At what pressure does the volume per atom of ReMoS4 (P-6m2) reach 15.99 Å³, within 0.05 Å³? We answer this with PBE+D3(BJ) calculations in VASP. Only a fixed set of settings can be run: 0, 1, 2 and 4 GPa.

We start at 0 GPa. The result is 17.02 Å³. The last value was too high. Since pressure lowers the volume per atom, the right move is toward 2 GPa. The result there is 16.44 Å³.

A straight line through the last two points meets the target at roughly 3.6 GPa. So we try 4 GPa next. The result is 16.01 Å³. That falls within the tolerance. We are done after three runs.